Among 10 crystals of space group P-3m1, the task is to find one with a maximum zone-centre phonon frequency without LO shift of 490 cm⁻¹, within 30 cm⁻¹. The maximum zone-centre phonon frequency without LO shift is calculated with SevenNet-0 in SevenNet 0.13.0, one candidate at a time. For each candidate, the mean nearest-neighbour distance has been calculated before. These values are collected in the table below.

| candidate | mean nearest-neighbour distance (Å) |
|---|---|
| KIn2AgSe2 | 2.932 |
| Zr6C5N | 2.337 |
| Ca2NF | 2.463 |
| Ba3HfTi2O9 | 2.187 |
| ZnSn2Te3 | 3.060 |
| Ti2InN3 | 2.175 |
| CaNb2Sn3O9 | 2.118 |
| Zr7VN8 | 2.289 |
| FeNiTe2 | 2.622 |
| Sr3Hf2SnO9 | 2.235 |

In earlier results for crystals of space group P-3m1, the mean nearest-neighbour distance and the maximum zone-centre phonon frequency without LO shift mostly move in opposite directions, so that a larger mean nearest-neighbour distance tends to mean a lower maximum zone-centre phonon frequency without LO shift. The candidates are picked with this in mind.

The first candidate is Ba3HfTi2O9, and its maximum zone-centre phonon frequency without LO shift comes out at 741 cm⁻¹. This is too high, so the next candidate has a larger mean nearest-neighbour distance: Ca2NF, whose mean nearest-neighbour distance is 2.463 Å. It gives 475 cm⁻¹. That value is close enough to 490 cm⁻¹, so this crystal is the one sought, found after two runs.